**Finding the biaxial strain in the (001) plane that gives MgO (rock salt) the wanted volume per atom**

This search looks for the biaxial strain in the (001) plane that gives MgO (rock salt) a volume per atom of 9.398 Å³, within 0.020 Å³. All runs use PBEsol in the unnamed code. Runs can only be done at the following settings: -0.8, 0, +0.8 and +1.6 %.

We start at 0 % and get 9.358 Å³. The value so far is too low. Since stretching a crystal usually gives it more volume, the next setting to try is +0.8 %, and it gives 9.462 Å³. No setting hits the target here. 0 % and +0.8 % sit next to each other and their results bracket 9.398 Å³, yet both miss the tolerance. The nearest one is 0 %, at 9.358 Å³, and interpolating linearly between them puts the target at roughly +0.31 %.